# Searching films that contain magnesium for a target band gap

The aim is a band gap of 1.833 eV (within 0.100 eV) among 15 films that contain magnesium. PBE calculations in VASP treat one candidate at a time. As a starting point, the table below gives the mean nearest-neighbour distance of each candidate from earlier calculations.

| candidate | crystal structure | film | mean nearest-neighbour distance (Å) |
|---|---|---|---|
| MgHg2Te2Se(100) | I-4m2 | 6.9 Å | 2.74 |
| Mg5In2W7(100) | – | 12 Å, In at the surface | 2.71 |
| MgO(0001) | P6_3/mmc | 10.6 Å | 2.03 |
| MgZn(100) | Pmmn | 9.3 Å | 2.77 |
| MgPbO2(100) | P4/nmm | 9.6 Å | 2.10 |
| MgCdS2(11-20) | P3m1 | 8.2 Å | 2.44 |
| Li2LuMg(110) | Heusler | 7.5 Å | 2.95 |
| MgSiN2(11-20) | R3m | 7.7 Å | 1.78 |
| MgZnTe2(11-20) | P3m1 | 13.4 Å | 2.69 |
| MgZnO2(100) | Ama2 | 4.9 Å | 1.94 |
| Mg2Zn(101) | I4/mmm | 15.5 Å | 2.85 |
| CaMg(100) | Cmmm | 7.8 Å | 3.26 |
| Mg2SeS(11-20) | R3m | 6.2 Å | 2.44 |
| Mg2Si(110) | antifluorite | 9.0 Å | 2.71 |
| MgW(100) | Cmmm | 11.8 Å | 2.70 |

Among films that contain magnesium, a larger mean nearest-neighbour distance has mostly gone with a smaller band gap in earlier results. The choice of candidates follows this trend.

Starting with MgW(100) yields 0.000 eV. A smaller mean nearest-neighbour distance is needed, and MgO(0001) (2.03 Å) is calculated next, returning 3.321 eV. A larger mean nearest-neighbour distance is needed, and MgCdS2(11-20) (2.44 Å) is calculated next, returning 2.486 eV. Since the value is too high, MgZnTe2(11-20) is tried next, having a larger mean nearest-neighbour distance of 2.69 Å. It yields 1.888 eV. With this, the crystal sought is found after four runs.